The question: at which biaxial strain in the (100) plane does the minimum direct gap of NaNbO3 (P4/mbm) reach 1.908 eV, within 0.005 eV? Calculations with LDA in SIESTA answer it. The geometries come from an earlier relaxation with PBEsol. Only the settings -1, -0.5, 0, +0.5 and +1 % are open to us.

The first run, at 0 %, gives 1.863 eV. Too low so far. We cannot yet tell which way to move. The second run, at +0.5 %, yields 1.836 eV. A linear estimate from the last two runs points to about −0.83 %. The closest setting we can use is −1 %. The result there is 1.909 eV. This meets the target within the tolerance. The search took three runs.